The target is a band gap of 1.146 eV, within 0.200 eV. The candidates are 15 crystals of space group Imm2. Each run uses mBJ in VASP on one candidate. The structures used here come from an earlier relaxation with r2SCAN.

The following table gives the mean atomic mass of each candidate, known beforehand.

| candidate | mean atomic mass (u) |
|---|---|
| AlIn2Sb3 | 103.65 |
| LaSc3O6 | 36.98 |
| GeBi2Te2S2 | 115.70 |
| Zn2HgSe2S | 86.89 |
| Mg5Hg2Te6Se | 97.66 |
| YScAl2O6 | 28.38 |
| GaIn2N3 | 56.90 |
| Al4AgAu3O8 | 58.42 |
| Zn2CdHg2S5 | 80.47 |
| ScGeBiTe2S2 | 92.27 |
| Ga2InP3 | 57.86 |
| SnPb2Te2Se | 144.55 |
| Sc2GeTe2S2 | 68.84 |
| Si2SnPbO8 | 42.51 |
| SiGe2SnO8 | 35.00 |

Within crystals of space group Imm2, the band gap is mostly smaller where the mean atomic mass is higher. This rule from earlier results directs the search.

1. SnPb2Te2Se is calculated first. It gives 0.612 eV.
2. The value is below the target. The next candidate should have a lower mean atomic mass. GeBi2Te2S2 has 115.70 u, and it gives 0.000 eV.
3. Contrary to the rule of thumb, GeBi2Te2S2 moved the result away from the target. Other factors besides the mean atomic mass play a part. The search goes on from here. A crystal with a lower mean atomic mass was required, since the result was too low. For ScGeBiTe2S2, with 92.27 u, the calculation yielded 0.000 eV.
4. Too low a value calls for a lower mean atomic mass. The next candidate is Sc2GeTe2S2, at 68.84 u. The result is 0.146 eV.
5. The target is higher than this. A lower mean atomic mass is needed. Si2SnPbO8, with 42.51 u, yields 2.807 eV.
6. A linear estimate from the last two results gives a mean atomic mass of about 58.95 u. The closest remaining candidate is Al4AgAu3O8, with 58.42 u. Its result is 1.180 eV.

The tolerance is met. The search ends after six runs.